The target is a density of 6.56 g/cm³ for Sb (R-3m), within 0.02 g/cm³. The setting to vary is biaxial strain in the (10-10) plane. Each run uses r2SCAN in the unnamed code. The settings at which a calculation may be performed are restricted to -2, -1, 0, +1 and +2 %.

The search begins at +1 %. There the value is 6.31 g/cm³. So far the result was too low. It is known that stretching a crystal usually lowers its density. That pointed to 0 % as the next setting. The run gave 6.40 g/cm³. A straight line through the last two runs reaches the target at about -1.8 %. The nearest available setting is -2 %. It gives 6.56 g/cm³. The target is met within the tolerance. That ends the search after three runs.